Finding the strain along [001] under uniaxial stress that gives TiAl6Mo (P4/mmm) a chosen density

This example asks at which strain along [001] under uniaxial stress the density of TiAl6Mo (P4/mmm) equals 4.06 g/cm³, to within 0.01 g/cm³. We answer it by calculations in VASP with PBE. Calculations are available only at the following settings: -1, 0, +1 and +2 %.

Our starting point is 0 %, which gives 4.11 g/cm³. The value so far is too high. Since stretching a crystal usually lowers its density, the next setting should lie on the side this indicates, so we try +2 %. It gives 4.06 g/cm³. The result lies within the tolerance, so no further runs are needed.